The question addressed here is what strain along [110] under uniaxial stress gives ZnAlCd (P4mm) a density of 6.303 g/cm³, allowing a deviation of 0.005 g/cm³. It is answered by calculations with PBE+D3(BJ) in VASP 6.6.1. Runs can be carried out at -3, -2, -1 and 0 % and at no other settings.

The first run, at 0 %, gives 6.199 g/cm³.

So far the value is too low. It is known that stretching a crystal usually lowers its density. The search therefore continues with -1 %, and the result is 6.233 g/cm³.

According to a straight line through the last two values, the target should be met at roughly -3.1 %. The run at -3 %, the nearest setting available, gives 6.301 g/cm³.

This agrees with the target of 6.303 g/cm³ within the tolerance, and the search ends after three runs.

The table below lists each run described above, in the sequence in which it was performed.

| strain (%) | density (g/cm³) |
|---|---|
| 0 | 6.199 |
| -1 | 6.233 |
| -3 | 6.301 |